# Search for a target estimated Vickers hardness among crystals that contain arsenic

Among 10 crystals that contain arsenic, one with an estimated Vickers hardness of 6.02 GPa within 0.20 GPa is sought. Each candidate is calculated separately using MACE-MPA-0 in MACE 0.3.16. Values of the bulk modulus from earlier calculations are available for the candidates and are summarised below.

```
candidate	bulk modulus (GPa)
Al4AsP3 (P-43m)	95
AlIn3SbAs3 (R3m)	52
Ga4SbAs2P (Pmm2)	61
GaIn6As7 (R3)	53
Ga5As2P3 (R3m)	76
B3SbAsP (P3m1)	145
Al8In2Sb4AsP5 (Cm)	68
B8Sb4AsP3 (I-4m2)	132
AlGa5SbAs5 (P3m1)	62
Al2In2SbAs2P (Pmm2)	62
```

The choice was guided by earlier results for crystals that contain arsenic, in which a higher bulk modulus mostly comes with a higher estimated Vickers hardness.

The first calculation is for AlIn3SbAs3 and gives 3.30 GPa.

Since the value is too low, the next candidate should have a higher bulk modulus. Al4AsP3 (95 GPa) is chosen and gives 6.51 GPa.

Because the result is too high, Ga5As2P3 is calculated next, as its bulk modulus of 76 GPa is lower. It gives 6.07 GPa.

Since the result agrees with 6.02 GPa, this crystal is the one that was looked for.